Calculations with PBEsol in GPAW are used to identify which of 15 films with (10-10) faces that contain indium has a surface energy of 0.44 J/m², within 0.04 J/m². The candidates are treated one at a time. For each candidate, the mean nearest-neighbour distance has been obtained in earlier calculations. These values are as follows.

```
candidate           crystal structure    film  mean nearest-neighbour distance (Å)
AlInO3(10-10)                P6_3/mmc   5.6 Å                                 1.90
InAs(10-10)                  wurtzite  11.1 Å                                 2.60
In2BiTe3(10-10)                 P-3m1   7.7 Å                                 2.99
Ga2InTl3C3(10-10)               P-62m  21.4 Å                                 2.36
Sc2In(10-10)                 P6_3/mmc   8.6 Å                                 2.92
In3Ni2(10-10)                   P-3m1  11.3 Å                                 2.57
AlGa3In2As6(10-10)               P31m  12.3 Å                                 2.47
In(10-10)                    P6_3/mmc   8.6 Å                                 3.27
InCuO2(10-10)                    R-3m   4.8 Å                                 1.88
Ga4In2Au3(10-10)                P-3m1   7.7 Å                                 2.62
InAg3(10-10)                    P-3m1  10.4 Å                                 2.82
Sc2Al3InN6(10-10)                P31m   9.8 Å                                 1.92
Na2Li4InSb(10-10)                R-3m   5.6 Å                                 2.83
ScInN2(10-10)                    R-3m   4.7 Å                                 2.09
InP(10-10)                   wurtzite  10.8 Å                                 2.50
```

The choice is guided by earlier results for films with (10-10) faces that contain indium, in which those with a larger mean nearest-neighbour distance mostly have a lower surface energy.

The first crystal calculated is Ga2InTl3C3(10-10), with the result 1.05 J/m².

This is too high, so a crystal with a larger mean nearest-neighbour distance is taken next: Na2Li4InSb(10-10), whose mean nearest-neighbour distance is 2.83 Å. It gives 0.52 J/m².

A straight line through the last two results puts the target at a mean nearest-neighbour distance of about 2.90 Å. Of the remaining candidates, Sc2In(10-10) comes nearest (2.92 Å), and it gives 1.43 J/m².

The result for Sc2In(10-10) moved away from the target, contrary to the rule of thumb, so the mean nearest-neighbour distance is evidently not the only factor. The search continues. Since the value is too high, a candidate with a larger mean nearest-neighbour distance follows, namely In(10-10) with 3.27 Å. The calculation gives 0.42 J/m².

Having reached the target after four runs, the search ends with this crystal.